For MoS2 (P6_3/mmc), the question is which number of layers yields an ionisation energy of 5.40 eV within 0.03 eV. Calculations with LDA, carried out in PySCF, provide the answer. The geometries were taken from an earlier relaxation with PBE+D3(BJ). No settings other than 1, 2, 3 and 5 layers were considered in the runs.

At 1 layer, the initial run returns 6.04 eV. With the extreme setting already giving too high a value, the search can only proceed in one direction. The next run therefore uses 3 layers, and the value it gives is 5.41 eV. The value falls within the tolerance, and the search stops here, having used two runs.